Which of 10 films with (010) faces has an electron affinity of 6.397 eV, within 0.100 eV, is determined by calculating the electron affinity for one candidate at a time with PBE in CP2K 2026.2. All structures had previously been relaxed using r2SCAN.

The band gap of each candidate is known from earlier calculations and is listed below.

| candidate | crystal structure | film | band gap (eV) |
|---|---|---|---|
| Al4GaAs5(010) | Cm | 6.0 Å | 0.39 |
| ZnCdTe2(010) | Cm | 11.1 Å | 1.48 |
| NaHO(010) | P2_1/m | 6.7 Å | 2.67 |
| ScInN2(010) | Pmmn | 4.6 Å | 1.25 |
| LaLuO3(010) | P2_1/m | 5.6 Å | 2.33 |
| Al3Ga3Sb2As4(010) | Cm | 18.8 Å | 0.60 |
| Au2O3(010) | Fdd2 | 6.4 Å | 0.20 |
| Ta2O5(010) | Cmmm | 19.5 Å | 0.99 |
| YGaIn2N4(010) | Cm | 5.4 Å | 0.55 |
| Y2O3(010) | Pccn | 12.1 Å | 2.36 |

A trend is known from earlier results for films with (010) faces: a larger band gap mostly goes with a smaller electron affinity. It is applied here to guide the choice. The first candidate is Al4GaAs5(010), with a calculated electron affinity of 4.997 eV. With the result too low, Au2O3(010) is calculated next, as its band gap of 0.20 eV is smaller. The value obtained is 6.371 eV. This crystal is therefore the one sought, and the search ends after two runs.